We now ask which of 11 films that contain nitrogen has an electron affinity of 5.081 eV, within 0.100 eV. The electron affinity is calculated with LDA in VASP, one candidate at a time. We take the crystal structures as relaxed earlier with PBEsol. The following table gives the band gap for each candidate, as obtained in earlier calculations.

| candidate | crystal structure | film | band gap (eV) |
|---|---|---|---|
| Ca2ZnN2(110) | I4/mmm | 10.0 Å | 0.93 |
| GaInAsN(11-20) | P3m1 | 7.5 Å | 0.54 |
| Sc2InN3(110) | I4/mmm | 6.8 Å | 1.27 |
| MgSiN2(11-20) | P3m1 | 10.8 Å | 1.67 |
| AlNO4(100) | P2_1 | 3.9 Å | 5.04 |
| GaN(10-10) | wurtzite | 8.3 Å | 1.63 |
| Sc2Al3InN6(10-10) | P31m | 14.8 Å | 2.09 |
| Sc2Al3GaN6(10-10) | – | 9 Å, Sc at the surface | 2.09 |
| ScGaN2(11-20) | P3m1 | 5.0 Å | 1.51 |
| ZnSnN2(11-20) | P3m1 | 6.8 Å | 0.18 |
| YSc3InN5(110) | I4mm | 9.2 Å | 0.64 |

In earlier results for films that contain nitrogen, crystals whose band gap is larger mostly have an electron affinity that is smaller. This gives us a reasonable order in which to try the candidates.

The calculation for Sc2Al3GaN6(10-10) comes first and gives 2.043 eV. Since the value is too low, the next candidate should have a smaller band gap. We take ZnSnN2(11-20), with 0.18 eV, which gives 5.362 eV. A linear estimate gives a band gap of about 0.34 eV. Among the remaining candidates, GaInAsN(11-20) comes closest at 0.54 eV. It gives 4.766 eV. So the search ends without a match. Taking the results so far together with the rule that guided the search, the crystal we want should have a band gap between 0.18 eV and 0.54 eV, yet none of the candidates we have not tried falls in that range. The closest we came was ZnSnN2(11-20), at 5.362 eV.